## Identification of a crystal with a specified minimum direct gap among crystals that contain tantalum

The aim is to identify, among 13 crystals that contain tantalum, one with a minimum direct gap of 3.411 eV within 0.100 eV. The candidates are calculated one after the other with PBE in CP2K. The table below lists the formation energy of the candidates, as obtained in earlier calculations.

| candidate | formation energy (eV/atom) |
|---|---|
| LaTa2AlO8 (C2) | -2.953 |
| LuTaO4 (P2_1) | -3.212 |
| Ta3NbO10 (Amm2) | -2.811 |
| Sc2TaNbO8 (Immm) | -3.113 |
| Ca2TaBiO6 (I4/m) | -2.415 |
| TaV2SbO10 (P4) | -2.082 |
| Li2TaVO6 (P4/m) | -2.414 |
| TaInGe2O6 (P4/mmm) | -1.458 |
| YTaSi2O8 (I-4m2) | -2.939 |
| Sc2TaNbO8 (C2) | -3.117 |
| TaNbS5 (P2_1/m) | -0.766 |
| Li3Ta2NbO9 (P-3m1) | -2.583 |
| Y2TaNbO8 (C222) | -3.159 |

Among crystals that contain tantalum, earlier results indicate that the minimum direct gap is mostly smaller where the formation energy is higher. The candidates are selected with this in mind. A value of 2.711 eV results for Ta3NbO10, the first candidate. To raise the result, a crystal with a lower formation energy is required, and LuTaO4, with -3.212 eV/atom, is selected. It gives 3.413 eV. Since this value lies within the tolerance, the crystal is identified as the one that was sought, two runs having been made in all.